A wanted extinction coefficient at 193 nm for TiSe5 (Cmcm): finding the right biaxial strain in the (010) plane

At which biaxial strain in the (010) plane does the extinction coefficient at 193 nm of TiSe5 (Cmcm) come to 1.38, within 0.01? This is found out here by a series of calculations with mBEEF, carried out in VASP 6.6.1. The structures were not relaxed in these calculations. They had already been relaxed with r2SCAN+D3(BJ). The choice of settings is limited, since a run can be set up only at -1.2, 0, +1.2 and +2.4 %.

A value of 1.50 is found in the first run, which is made at 0 %. This value is too high. From a single run it cannot be told in which direction to go, so a second run is made at -1.2 %. It gives 1.57. From the last two runs, a straight line gives about +2.1 % for the target. The closest available setting, +2.4 %, is chosen, and 1.38 is found. The difference from the target, 1.38, is now within the tolerance, so the search can be ended.